This entry searches 10 sheets that contain bismuth for one with an ionisation energy of 5.0 eV, within 0.1 eV. Candidates are calculated one by one with HSEsol in VASP. The calculations use structures relaxed beforehand with PBE+D3(BJ). Known band gap, taken from earlier calculations, per candidate:

| candidate | form | band gap (eV) |
|---|---|---|
| BiSbTeSe2 | 2 layers | 0.83 |
| BiSb3Te6 | 2 layers | 0.63 |
| Bi2Te3 | turned 180°, Te over Te | 1.17 |
| BiSbTe3 | 2 layers | 0.70 |
| Bi3SbTe6 | 2 layers | 0.75 |
| ScBiS3 | single layer | 2.78 |
| NaBiCl4 | 2 layers | 3.64 |
| BiSbSe2I2 | single layer | 1.83 |
| BiSbS3 | 2 layers | 1.34 |
| Bi2S2O | single layer | 1.23 |

In earlier data on sheets that contain bismuth, candidates whose band gap is larger mostly also have an ionisation energy that is higher. The next pick relies on this.

Run 1 is ScBiS3. Its ionisation energy comes out as 7.0 eV. This is too high. The next candidate is Bi3SbTe6, whose band gap is smaller, at 0.75 eV. It gives 5.2 eV. That is too high. So the next candidate has a smaller band gap: BiSb3Te6, with 0.63 eV. It gives 5.0 eV. That matches 5.0 eV. Search done after three runs.